This search looks for the biaxial strain in the (111) plane at which the minimum direct gap of CdS (zinc blende) equals 1.983 eV, with a tolerance of 0.010 eV. The calculations are done with HSE06 in Quantum ESPRESSO. All structures had been relaxed with r2SCAN before these calculations. No setting other than 0, +1, +2 and +3 % is available for a run.

Starting at 0 %, the calculation returns 2.061 eV. A value too high at the extreme setting leaves settings on one side only. Of these, +2 % comes next. Its result is 1.907 eV. A straight line through the last two runs reaches the target at about +1.0 %. The nearest available setting is +1 %, which gives 1.984 eV. This meets the tolerance. The search is complete.